Among 10 crystals that contain germanium, a crystal with a minimum optical phonon frequency of 84.8 cm⁻¹ is sought, with a tolerance of 3.0 cm⁻¹. Each candidate is calculated in turn, using GFN1-xTB in tblite. The table below lists the volume per atom for each candidate. The values come from earlier calculations.

| candidate | structure | volume per atom (Å³) |
|---|---|---|
| Si4Ge2PbC3 | P3m1 | 16.1 |
| Ti4GeC3 | P-43m | 15.0 |
| SiGe | Amm2 | 23.1 |
| Si3Ge | R3m | 22.5 |
| NbSi3Ge3C | R3m | 18.8 |
| Ge7Sn5 | R3 | 27.0 |
| Si3Ge | P-4m2 | 22.6 |
| SiGe3 | P6_3mc | 23.7 |
| GeC | wurtzite | 12.4 |
| Si2GeSn5 | Cm | 29.1 |

Among crystals that contain germanium, a larger volume per atom mostly goes with a lower minimum optical phonon frequency, as earlier results show. The search uses this to choose the next candidate. Beginning with SiGe3, the calculated minimum optical phonon frequency is 43.7 cm⁻¹. A result that is too low calls for a smaller volume per atom. The candidate Si4Ge2PbC3 has 16.1 Å³. It yields 29.6 cm⁻¹. The result for Si4Ge2PbC3 runs against the expected trend. Thus the volume per atom is not the only factor. Since the result is too low, GeC is chosen next for its smaller volume per atom of 12.4 Å³. It yields 127.0 cm⁻¹. A straight line through the last two points indicates a volume per atom of about 14.0 Å³, and Ti4GeC3, whose volume per atom of 15.0 Å³ is the nearest among the rest, returns 85.0 cm⁻¹. The target was 84.8 cm⁻¹, and this result lies within the tolerance. This crystal is therefore the one that was sought.